### Si2GeSn3O12 (P2): finding the pressure that gives the wanted effective electron mass

I looked for the pressure that gives Si2GeSn3O12 (P2) an effective electron mass of 0.325 mₑ, allowing 0.005 mₑ either way. The calculations use PBE in the unnamed plane-wave code. The available runs cover 0, 2.5, 5 and 10 GPa and nothing in between.

The first run, at 5 GPa, gives 0.371 mₑ. Since the result is too high and one point gives no direction, I add a run at 2.5 GPa. It gives 0.401 mₑ. From a straight line through the last two runs I expect the target near 8.8 GPa, so I go to 10 GPa, the closest available. The result is 0.326 mₑ. That is within the tolerance, so I ended the search here after three runs.